I am looking for the biaxial strain in the (001) plane at which the density of CsSn2Cl5 (I4/mcm) comes to 3.358 g/cm³ (within 0.006 g/cm³), using PET-OMat-S in UPET 0.3.1. For this question I am limited to the settings -1, 0, +1 and +2 %, and I cannot place runs between them.

My first calculation was at +1 %. The result is 3.398 g/cm³.

The value so far was too high. Since stretching a crystal usually lowers its density, I moved to +2 %, on the side this points to, and obtained 3.356 g/cm³.

Since this is within the tolerance, no further runs were needed.